For TiO2 (P4_2/mnm), the biaxial strain in the (001) plane is sought at which the strain normal to the plane equals 0.3 % within a tolerance of 0.1 %. The calculations are done with r2SCAN+D3(BJ) in the unnamed plane-wave code. A run may be performed at each of the settings -1, -0.5, +0.5 and +1 %, but at no other setting.

The search begins at +0.5 %, where the result is −0.3 %.

The current value is too low. It is known that a crystal that is stretched in a plane usually gets thinner across it, so the search continues with −0.5 %, which yields 0.3 %.

The target is thus met within the tolerance, and the search concludes after two runs.